## How I picked one of the crystals of space group Pm for its minimum direct gap

To find which of 9 crystals of space group Pm reaches a minimum direct gap of 0.66 eV (within 0.10 eV), I ran PBEsol in VASP on one candidate after another. I started from the mean atomic mass, which is known for all candidates:

| candidate | mean atomic mass (u) |
|---|---|
| HfSiSn2O8 | 47.67 |
| YAl2Ga4InN8 | 40.54 |
| Al2In4SbP5 | 65.82 |
| Cd2SeSO6 | 43.18 |
| Na2AsPH8O10 | 14.54 |
| Al3GaAs3P | 50.80 |
| Sr2SeSO6 | 38.23 |
| Ga2Sb2As3P | 79.84 |
| Bi4Te3Se3 | 145.56 |

Earlier results for crystals of space group Pm suggest that the minimum direct gap is mostly smaller when the mean atomic mass is higher. That guided my choice.

I started with Sr2SeSO6, which gives 3.73 eV.

This is too high, so a crystal with a higher mean atomic mass is next: Bi4Te3Se3, with 145.56 u. It gives 0.70 eV.

That matches 0.66 eV, so this is the crystal I was after, found in two runs.